### Screening films with (11-20) faces for a target electron affinity

Calculations with AM05 in SIESTA are run on 12 films with (11-20) faces in turn. The aim is an electron affinity of 1.497 eV. The tolerance is 0.090 eV. Before these calculations, the structures had been relaxed with PBE.

The following table lists the band gap of each candidate. These values come from earlier calculations.

```
candidate          crystal structure             film  band gap (eV)
CsMgCl3(11-20)              P6_3/mmc           11.2 Å          5.030
GaInSb2(11-20)                   R3m            9.1 Å          0.724
Al2In3P5(11-20)                  R3m            4.1 Å          2.076
Al3AsP2(11-20)                  P3m1            7.9 Å          1.247
Ga3B2SbAs4(11-20)                R3m            3.9 Å          1.354
TiSi3C4(11-20)                  P3m1            7.8 Å          0.734
Al2BiAs(11-20)                  P3m1           10.7 Å          0.796
AlInAs2(11-20)                   R3m            8.4 Å          1.303
Al4SbAs2P(11-20)                 R3m            4.1 Å          1.922
Li3LaSeC(11-20)                 P3m1            8.1 Å          1.374
Si(11-20)                        R-3  7.1 Å, H-capped          1.356
ZnCd2Te3(11-20)                 P3m1            4.6 Å          2.312
```

Among films with (11-20) faces, a larger band gap mostly goes with a smaller electron affinity. The search uses this to choose the next candidate.

The first candidate is ZnCd2Te3(11-20). Its electron affinity comes out as 3.135 eV. The value is too high. CsMgCl3(11-20) is calculated next, because its band gap of 5.030 eV is larger. The result is 1.523 eV. The target of 1.497 eV is met by this crystal. The search stops after two runs.